A search was made for the strain along [100] under uniaxial stress at which the uniaxial stress of BaSrZr2O6 (Imm2) equals 4.34 GPa to within 0.50 GPa, using rigid-ion Morse as implemented in LAMMPS. Calculations are available only at -2, -1, +1 and +2 %, so the search is confined to these settings.

The first calculation, at −1 %, gives −2.30 GPa. Because more stretching needs more tensile stress, a result that is too low points to the side of the range where +1 % lies, and the run at that setting gave 2.25 GPa. Drawing a straight line through the last two points suggests a setting of about +1.9 %. The calculation at +2 %, the nearest possible value, gives 4.44 GPa. This is close enough to the target of 4.34 GPa, and the search ended after three runs.